We look for the pressure at which GeO (P4/nmm) has a lattice parameter c of 4.108 Å. A difference of 0.004 Å is allowed. The runs use LDA in GPAW 26.7.0. The available settings are 0, 0.5, 1 and 1.5 GPa. Runs at any other setting are not possible.

We start at 0 GPa. The result is 4.182 Å. The last run gives a value that is too high. The next setting follows from the fact that pressure usually shortens the lattice parameters. It is 0.5 GPa, and it gives 4.154 Å.

We draw a straight line through the last two results. It meets the target near 1.32 GPa. We run at 1.5 GPa, the closest setting, and get 4.107 Å. That is within the tolerance, so the search stops here.